**Volume per atom of Ni3Ag2Sn2 (C2/m) as a function of strain along [010] under uniaxial stress**

Calculations with PBE in VASP are used to identify the strain along [010] under uniaxial stress that brings the volume per atom of Ni3Ag2Sn2 (C2/m) to 17.712 Å³, within 0.007 Å³. The set of permitted settings comprises -1.5, -0.75, 0, +0.75 and +1.5 % and nothing beyond these.

An initial calculation at 0 % yields 17.639 Å³. It is known that stretching a crystal usually gives it more volume. As the value at this stage is too low, the search proceeds to +1.5 %, which gives 17.715 Å³.

With this result the target of 17.712 Å³ is met within the tolerance, and the search is complete. An interpolation between the runs indicates that exactly 17.712 Å³ corresponds to about +1.441 %.